The question is which biaxial strain in the (001) plane gives ZrHfO4 (P2_1) a mean nearest-neighbour distance of 2.059 Å, with a tolerance of 0.002 Å. Runs with PET-OMAD-S in UPET settle it. We can run the calculation only at -1.2, 0, +1.2 and +2.4 %.

The first run, at +1.2 %, gives 2.072 Å.

The value so far is too high. Since stretching a crystal usually moves its atoms apart, the next run moves to 0 %, which gives 2.060 Å.

The value falls within the tolerance, which concludes the search.